The shortest interatomic distance of MgSe (rock salt) depends on the isotropic strain, and r2SCAN runs in the unnamed plane-wave code are used to find where it reaches 2.71 Å, within 0.01 Å. The workflow accepts -4.33, -1.32, 0, +1.44, +1.8, +2.47 and +5.85 % as settings and no others.

The initial run is made at +1.8 % and gives 2.79 Å.

+1.44 % is chosen next because the value is too high and stretching the lattice lengthens the bonds. The calculation returns 2.77 Å.

The linear estimate from the last two runs is about +0.36 %. The run at 0 %, the closest available setting, gives 2.74 Å.

Drawing a straight line through the last two results puts the target near −1.44 %. The next run uses −1.32 % and gives 2.70 Å.

With this result inside the tolerance, the workflow finishes after four runs.